Finding a crystal with a chosen elastic constant C11 among crystals with the Heusler structure

The question is which of 8 crystals with the Heusler structure has an elastic constant C11 of 60.2 GPa, within 9.0 GPa. The elastic constant C11 is calculated for one candidate at a time with r2SCAN in VASP. The following table shows the mean nearest-neighbour distance for each candidate. The values come from earlier calculations.

```
candidate  mean nearest-neighbour distance (Å)
FeRu2Sn                                 2.6804
LaTlHg2                                 3.2633
ZrAlCu2                                 2.6862
MnAu2Sn                                 2.8948
MgNi2Sn                                 2.6455
ScTaFe2                                 2.6443
MgCdAg2                                 2.8762
AlFe2W                                  2.5205
```

For crystals with the Heusler structure, the mean nearest-neighbour distance and the elastic constant C11 tend to move in opposite directions. A larger mean nearest-neighbour distance usually means a lower elastic constant C11. The search uses this pattern.

Candidate one is ScTaFe2. The calculated value is 387.3 GPa. This is above the target. The next candidate should have a larger mean nearest-neighbour distance. The choice is LaTlHg2 (3.2633 Å), which gives 61.1 GPa. This crystal meets the target of 60.2 GPa. The search ends here.